For TiWPC (R3m), the biaxial strain in the (10-10) plane is sought at which a Fermi velocity of 3.76 ×10⁵ m/s is obtained, with a tolerance of 0.02 ×10⁵ m/s. All runs were carried out with PBE in CP2K 2026.2. The structures used here were obtained from a previous relaxation with PBEsol. The set of settings for which runs are possible is limited to 0, +1.2, +2.4 and +3.6 %.

The search is started at 0 %, which yields 3.94 ×10⁵ m/s.

Since the value at the extreme setting used first was too high, the search was continued on the only remaining side, with +2.4 %. A value of 3.75 ×10⁵ m/s was obtained.

This result meets the target within the tolerance. The search was accordingly concluded, two runs having been made in all.